## Selection of a crystal from crystals that contain bismuth by its volume per atom

Among 9 crystals that contain bismuth, one with a volume per atom of 28.9 Å³ is sought. The tolerance is 0.5 Å³. Calculations use LDA in SIESTA 5.4.2 and cover one candidate per run.

The mean atomic mass is available for all candidates. The table shows it.

```
candidate	structure	mean atomic mass (u)
AgBiO2	R-3m	87
ScGe3BiTe6	R3m	112
AuBiH4	Cmmm	68
Bi2S3	R-3m	103
GeSnBi2S5	R3m	86
Ge2BiSb3Te8	Cm	124
GeBi2Sb2Te7	P-3m1	136
AuBi4	Ccce	207
MnBi2Te4	R-3m	140
```

Guide for the search: earlier results for crystals that contain bismuth. In these, the volume per atom is mostly larger where the mean atomic mass is higher.

Run 1: AgBiO2. Result: 18.0 Å³.

The last result is too low. A crystal with a higher mean atomic mass is next. This is MnBi2Te4, with a mean atomic mass of 140 u. It gives 30.2 Å³.

The last two results define a straight line. It reaches the target near a mean atomic mass of 134 u. GeBi2Sb2Te7 is the nearest candidate left, at 136 u. It gives 31.1 Å³.

The step to GeBi2Sb2Te7 went the wrong way. The mean atomic mass is therefore not the only factor. Since the value is too high, Ge2BiSb3Te8 follows. Its mean atomic mass of 124 u is lower. The calculation gives 29.1 Å³.

The condition is fulfilled by this crystal. No further candidates are examined.